Which of 9 crystals that contain tin has a density of 6.6 g/cm³ within 0.2 g/cm³? To answer this, candidates were calculated one after another using r2SCAN as implemented in VASP 6.6.1. The table below lists the candidates together with their mean atomic mass, which is known in advance.

```
candidate           mean atomic mass (u)
Al3Cu12Sn (P-6m2)                  60.14
SrAlSn (P-6m2)                     77.77
AlInSn4N2 (P-6m2)                  80.58
MnPtSn (P4_2/mmc)                 122.91
Mg2ZnSnO4 (P4/mmm)                 37.09
AgSn2Pb2 (Ccc2)                   151.94
Li2CdSnS4 (I-42m)                  46.66
CsRbSnI5Br (Imm2)                 116.83
Cd7Sn (P4/mmm)                    113.20
```

The choice of the next candidate draws on earlier results for crystals that contain tin, in which a higher mean atomic mass was mostly accompanied by a higher density.

The first candidate is Cd7Sn, for which the density comes out at 8.4 g/cm³.

This is too high, so a crystal with a lower mean atomic mass was chosen next: AlInSn4N2, with a mean atomic mass of 80.58 u. It gives 6.6 g/cm³.

The search thus ends with this crystal, whose value agrees with the target of 6.6 g/cm³ within the tolerance.